Here I looked for the share of Hf replaced by Zr that gives Hf2N2O (Cm) a lattice parameter c of 8.187 Å, allowing a deviation of 0.005 Å. All runs used PBEsol in VASP. Since the calculations can only be done at 0, 16.7, 50, 83.3 and 100 %, the question really comes down to which of these settings gets closest.

At 50 %, the starting point, the result is 8.167 Å. That lies below the target, and from one run there is no way to know the right direction. So I checked 100 %, and it gives 8.205 Å. The last two points, joined by a straight line, hit the target at about 76 %. The nearest setting to that is 83.3 %, which comes out at 8.188 Å. This is close enough to the target of 8.187 Å, and the search ends after three runs.